Search over pressure for a target volume per atom in Fe2Ni (I4/mmm)

The following runs, performed with WC in SIESTA, seek the pressure that brings the volume per atom of Fe2Ni (I4/mmm) to 10.91 Å³, with a tolerance of 0.01 Å³. Calculations are available only at the following settings: 0, 1.5, 3 and 4.5 GPa.

The first run, at 0 GPa, gives 11.00 Å³. So far the result is too high. It is known that pressure lowers the volume per atom. The search therefore moves to 3 GPa, which yields 10.83 Å³. A straight line through the last two runs reaches the target at about 1.6 GPa. The nearest available setting is 1.5 GPa, which gives 10.91 Å³. The deviation from the target is within the tolerance, and the search stops here.